Goal: a density of 9.60 g/cm³ for Ni7Pd (P2/m), within 0.03 g/cm³, by tuning the biaxial strain in the (001) plane. Calculations: PBEsol in VASP. I can only run the calculations at -1.5, 0, +1.5 and +3 %.

At -1.5 % the result is 9.98 g/cm³. So far the result is too high. I know that stretching a crystal usually lowers its density, so the next setting to try was 0 %. It gave 9.77 g/cm³. By a straight line through the last two results, the target lies at about +1.2 %. I ran the nearest setting, +1.5 %, and got 9.58 g/cm³. Good enough: the result is within tolerance, and I made three runs in total.